Selection of crystals that contain titanium by formation energy

Which of 10 crystals that contain titanium has a formation energy of -3.353 eV/atom, within 0.100 eV/atom? The formation energy is calculated for one candidate at a time with MACE-MPA-0 in MACE.

Earlier calculations provide the mean nearest-neighbour distance for every candidate, as shown below.

```
candidate            mean nearest-neighbour distance (Å)
Ti4In2SiO (P-3m1)                                   2.46
ZrTiV2Co4Si4 (Pm)                                   2.37
Ti2Pd3 (Cmcm)                                       2.65
MgTiNi2Bi2 (R3m)                                    2.61
Ti2SnPbSe6 (P4/mmm)                                 2.68
Ba3HfTi2O9 (Pmm2)                                   2.13
Zr2TiWSi4 (Pm)                                      2.52
Hf2TiNbO8 (Cmmm)                                    2.04
Ti2C (R-3m)                                         2.11
TiMoCN (Pm)                                         2.09
```

In earlier results for crystals that contain titanium, those with a larger mean nearest-neighbour distance mostly showed a higher formation energy. Candidates are chosen with this in mind.

Ti4In2SiO is taken first and gives -0.787 eV/atom. Too high, so the search turns to a smaller mean nearest-neighbour distance, choosing TiMoCN (2.09 Å), which gives -0.780 eV/atom. TiMoCN moves the result away from the target, so more than mean nearest-neighbour distance matters. To lower the result, Hf2TiNbO8, with a smaller mean nearest-neighbour distance of 2.04 Å, is calculated next: -3.280 eV/atom. This meets the target of -3.353 eV/atom within the tolerance, so the crystal is the one looked for.